### Tuning the density of Al2GaInO6 (R3) by strain along [0001] under uniaxial stress

The task is to find the strain along [0001] under uniaxial stress for which the density of Al2GaInO6 (R3) equals 5.646 g/cm³, allowing 0.007 g/cm³. Runs are done with r2SCAN in VASP. The available settings are -2, -1, 0, +1 and +2 %. No runs are possible between or beyond them.

Began at 0 % and got 5.678 g/cm³. The result is too high, and stretching a crystal usually lowers its density. Moved to +1 % accordingly, which gives 5.645 g/cm³.

This is close enough to 5.646 g/cm³, so the search ends here, after two runs. The runs, interpolated, would give exactly 5.646 g/cm³ at about +0.97 %.